# The biaxial strain in the (001) plane at which Na2CO3 (C2/m) reaches a given in-plane stress

Using PBE in the unnamed plane-wave code, we look for the biaxial strain in the (001) plane that gives Na2CO3 (C2/m) an in-plane stress of -1.6 GPa, within 0.2 GPa. Only a discrete set of settings can be examined here, namely -1.5, -0.75, +0.75 and +1.5 %.

The search starts at -0.75 %, where the calculation gives -0.8 GPa. The value so far is too high. Since more stretching needs more tensile stress, the next setting lies on the side that corrects this, and it is -1.5 %. It gives -1.7 GPa. This is close enough to the target, and no further run is needed.